### Data for Ta3NbO10 (Amm2): lattice parameter c against share of Ta replaced by V

Sought: the share of Ta replaced by V that gives Ta3NbO10 (Amm2) a lattice parameter c of 9.32 Å, within 0.03 Å. All runs were made with PBE in GPAW. No settings other than 0, 33.3, 66.7 and 100 % were considered in the calculations.

The search is started at 66.7 %, where 9.13 Å is obtained. As the value is too low and a single run gives no direction, a further run at 33.3 % is required. It gives 9.32 Å. The deviation from the target is within the tolerance. The search was therefore closed.